**Searching among crystals that contain copper for a crystal with a prescribed formation energy**

We search 14 crystals that contain copper for a crystal with a formation energy of -0.398 eV/atom, accepting deviations up to 0.090 eV/atom. Each candidate is calculated separately with PBE+U in VASP. Already available for every candidate is the mean atomic mass, listed in the following table.

| candidate | mean atomic mass (u) |
|---|---|
| CsGd2CuS4 (Cmcm) | 79.90 |
| CoCu2F4 (P4_122) | 37.43 |
| NaCrCu2F7 (C2/c) | 30.46 |
| CrTl4CuF8 (P4/mmm) | 77.50 |
| NiCu7O8 (R-3m) | 39.47 |
| FeCu2OF5 (P3_1) | 32.66 |
| Gd3Ga8Cu3 (Immm) | 87.16 |
| MnCoCuF6 (P-31c) | 32.38 |
| SrVCuF6 (P-31c) | 35.12 |
| NiCu2O2F (P-3m1) | 39.46 |
| Na4MnCuF8 (P4/mmm) | 25.89 |
| GdAl4Ga4Cu4 (I4/mmm) | 61.40 |
| V4Cu2O9 (P-3c1) | 31.66 |
| CrNiCu2O4 (P2/c) | 37.72 |

The choice of candidate follows a trend seen in earlier results for crystals that contain copper: where the mean atomic mass is higher, the formation energy is mostly higher as well.

The search starts with Na4MnCuF8, whose formation energy is calculated to be -2.664 eV/atom. Because the last result is too low, we move to CsGd2CuS4, whose mean atomic mass of 79.90 u is higher. The calculation yields -1.869 eV/atom. Since the result lies below the target, we turn to a crystal with a higher mean atomic mass, namely Gd3Ga8Cu3 at 87.16 u. It gives -0.458 eV/atom. This crystal thus meets the target within the tolerance, which concludes the search after three runs.